Finding the pressure that gives HfWO5 (I4mm) a chosen change in volume per atom

The task is to find the pressure at which the change in volume per atom of HfWO5 (I4mm) reaches -2.157 %, within 0.200 %. We answer this with PBE calculations in SIESTA 5.4.2. The workflow can run calculations only at 1.5, 3, 4.5 and 6 GPa.

The first run, at 1.5 GPa, gives -1.139 %.

The first run used the setting at one end of the available range, and its result was too high. That leaves only the settings on one side, so the workflow moves on to 3 GPa, which gives -2.260 %.

This meets the target within the tolerance, and the search is complete after two runs.